### Identifying, among crystals that contain boron, a crystal with a specified density

Among 10 crystals that contain boron, a crystal is sought with a density of 9.420 g/cm³, within a tolerance of 0.200 g/cm³. The density of each candidate is calculated in turn with SevenNet-l3i5, using SevenNet 0.13.0.

The following table lists the candidates together with their known mean atomic mass.

```
candidate  structure  mean atomic mass (u)
ScB4As5          R3m                  46.3
YGaBN3          P3m1                  35.2
BaZnBO3F         P-6                  40.1
Al2BN3        P6_3mc                  17.8
Sc2BN3         P-3m1                  23.8
Rh6Sn5B2       P-62m                  94.8
YCo4B         P6/mmm                  55.9
FeCoB2          Amm2                  34.1
LuYIr6B4      P6/mmm                 121.7
CoNi2B3         Amm2                  34.8
```

In earlier results for crystals that contain boron, the mean atomic mass and the density mostly rise together, those with a higher mean atomic mass having a higher density. This serves as a guide to the choice.

The search begins with LuYIr6B4, whose density is calculated to be 14.923 g/cm³.

Since the value exceeds the target, the next candidate should have a lower mean atomic mass. The choice falls on YCo4B (55.9 u), which gives 7.484 g/cm³.

Being too low, this value points to a crystal with a higher mean atomic mass. Rh6Sn5B2, with 94.8 u, is calculated next and gives 9.407 g/cm³.

This identifies the crystal sought, and the search concludes after three runs.